Goal: the thickness of a film with (11-20) faces at which Al2PN (P3m1) has an ionisation energy of 5.39 eV, within 0.02 eV. Calculations with PBE in the unnamed plane-wave code. Choice of setting is restricted to 5.2, 7, 8.7 and 10.5 Å.

First run at 10.5 Å: 5.03 eV. Too low at the first run, which used the outermost setting. The next run therefore uses 7 Å and gives 5.32 eV. Not yet there, so further on to 5.2 Å: 5.38 eV. The target of 5.39 eV is met within tolerance, so the search stops here.